Which of 12 films that contain gallium has a band gap of 1.722 eV, within 0.080 eV? Calculations with PBEsol in Quantum ESPRESSO answer this, one candidate at a time. Previous calculations have already established the mean nearest-neighbour distance of the candidates, and these values are listed here.

| candidate | crystal structure | film | mean nearest-neighbour distance (Å) |
|---|---|---|---|
| AlGa3As3P(11-20) | R3m | 9.9 Å | 2.40 |
| Sc2AlGaN4(110) | P4/mmm | 6.5 Å | 2.07 |
| GaBiO3(11-20) | R3c | 5.5 Å | 1.94 |
| GaIn3P4(11-20) | R3m | 8.2 Å | 2.45 |
| GaSb(10-10) | wurtzite | 14.9 Å | 2.62 |
| Nb2Al3Ga3(100) | – | 8 Å, Ga at the surface | 2.68 |
| AlGaCu(110) | – | 8 Å, Al at the surface | 2.49 |
| ScGaIn2N4(110) | – | 9 Å, Ga at the surface | 2.18 |
| Al3GaInAs5(100) | Imm2 | 8.1 Å | 2.46 |
| AlGaO3(110) | C2/m | 11.6 Å | 1.78 |
| Sc2GaN3(001) | I4/mmm | 13.2 Å | 2.12 |
| AlGa2Cu2Si(110) | – | 8 Å, Si at the surface | 2.46 |

Earlier results for films that contain gallium show that those with a larger mean nearest-neighbour distance mostly have a smaller band gap. This guides the choice among the candidates.

Taking AlGaCu(110) as the first candidate, we obtain a band gap of 0.000 eV. Being too low, this points towards a smaller mean nearest-neighbour distance. The candidate GaBiO3(11-20), with a mean nearest-neighbour distance of 1.94 Å, gives 2.480 eV. A straight line through the last two results puts the target at a mean nearest-neighbour distance of about 2.11 Å. Of the candidates left, Sc2GaN3(001) comes nearest, with 2.12 Å, and it gives 0.196 eV. A linear estimate through the last two points gives a mean nearest-neighbour distance of about 2.00 Å for the target. The remaining candidate closest to this is Sc2AlGaN4(110), with 2.07 Å, and the calculation gives 0.298 eV. The search ends after four runs without a crystal that meets the requirement. Both the values obtained and the guiding rule indicate that a mean nearest-neighbour distance between 1.94 Å and 2.07 Å would be needed, yet no untried candidate has a mean nearest-neighbour distance in that range. Of the crystals examined, GaBiO3(11-20) came nearest, with 2.480 eV.